The minimum direct gap of Bi3SbSe6 (single layer) is to reach 1.28 eV, within 0.01 eV, by a suitable choice of strain along the line at right angles to a shortest lattice vector under uniaxial stress. Calculations with rSCAN in VASP find it. A separate method, PBEsol, was used to relax the structures first. Only the settings -1, 0, +1 and +2 % can be used for runs.

The first run, at 0 %, gives 1.33 eV. One run above the target fixes no direction, so a second is made at +2 %, giving 1.24 eV.

A straight line through the last two runs reaches the target at about +1.1 %. The nearest available setting is +1 %, which gives 1.29 eV. The result meets the target 1.28 eV within the tolerance, so no further run is needed.